## On the biaxial strain in the (0001) plane required for a given volume per atom of Ta5MoN6 (P-6m2)

The aim is to find the biaxial strain in the (0001) plane at which the volume per atom of Ta5MoN6 (P-6m2) equals 10.966 Å³, within a tolerance of 0.030 Å³. The calculations use PBEsol in VASP. The set of settings at which calculations were possible is limited to -1.2, 0, +1.2 and +2.4 %.

The first calculation, at 0 %, gives 10.541 Å³. At this stage the result is too low. It is known that stretching a crystal usually gives it more volume, and the search therefore moves to +2.4 %. This setting gives 10.952 Å³. The target is thus reached within the tolerance, and the search ends here.